Which biaxial strain in the (001) plane gives CuInS2 (I-42d) a mean nearest-neighbour distance of 2.348 Å, within 0.001 Å? Calculations with PBEsol, carried out in the unnamed plane-wave code, settle this. Runs can be carried out at 0, +1, +2 and +3 %, and at no other setting.

The search begins at 0 %, which yields 2.332 Å.

Because stretching a crystal usually moves its atoms apart, the search can respond to a value that is too low in a definite way. It continues with +1 %. That run gives 2.337 Å.

A linear estimate based on the two most recent runs gives about +3.2 %. The nearest setting available is +3 %, and the result there is 2.348 Å.

With this value the target is reached within the tolerance. The search is complete.

The table below lists all runs described above. They appear in the order in which they were made.

<table>
<tr><th>strain (%)</th><th>mean nearest-neighbour distance (Å)</th></tr>
<tr><td>0</td><td>2.332</td></tr>
<tr><td>1</td><td>2.337</td></tr>
<tr><td>3</td><td>2.348</td></tr>
</table>